This search looks for the biaxial strain in the (0001) plane at which the in-plane stress of SiO2 (P3_221) comes to 1.4 GPa, to within 0.2 GPa. Non-SCC DFTB calculations, run in DFTB+. The grid of settings is fixed at -2, -1, +1 and +2 %, so every run has to use one of these.

First run at -1 % gives -0.8 GPa.

As more stretching needs more tensile stress, a value that is too low calls for a step toward +2 %. That run gives 1.4 GPa. This is within tolerance of the target, so the search ends.